## Candidates for a given density from crystals that contain tin

This search covers 10 crystals that contain tin. The target is a density of 5.55 g/cm³, within 0.20 g/cm³. r2SCAN calculations in VASP are run for one candidate at a time.

The table below lists the mean atomic mass of each candidate, which is already known.

```
candidate    structure  mean atomic mass (u)
BaHfSn2O7         Imma                    60
Si2GeSn3O12         P2                    38
Ni3AuSn4          Pmma                   106
AgSn4             Ccce                   117
Ge2SnPb5C2         R3m                   132
Sn4SeSO6           R3m                    57
SnPb3Te2S2      P4/mmm                   132
SiSnPb2P4          I-4                    86
Cu2PdSn          F-43m                    88
FeSnPb            Ima2                   127
```

Earlier results for crystals that contain tin show that those with a higher mean atomic mass mostly have a higher density. This trend guides the choice of candidates.

The first candidate is Ge2SnPb5C2. Its density comes out as 8.55 g/cm³. The value is above the target. The next candidate needs a lower mean atomic mass. SiSnPb2P4 has 86 u and gives 5.68 g/cm³. The tolerance is met by this crystal. The search took two runs in total.